Minimum direct gap of Be2GeSnAs4 (I-4) as a function of biaxial strain in the (001) plane

We look for the biaxial strain in the (001) plane that brings the minimum direct gap of Be2GeSnAs4 (I-4) to 1.598 eV. A deviation of 0.003 eV is allowed. The method is HSE06, in the unnamed code. We can run the calculation at -1, 0, +1 and +2 % only.

First run: 0 %. Result: 1.604 eV.

Too high. One point cannot show the direction. We try +2 % and get 1.496 eV.

The target is between the values at 0 % and +2 %. We try +1 % and get 1.597 eV.

This is within the tolerance. The search ends.

Interpolation between the runs puts exactly 1.598 eV at about +0.86 %.

The runs are collected in the following table, in the order they were made.

| strain (%) | minimum direct gap (eV) |
|---|---|
| 0 | 1.604 |
| 2 | 1.496 |
| 1 | 1.597 |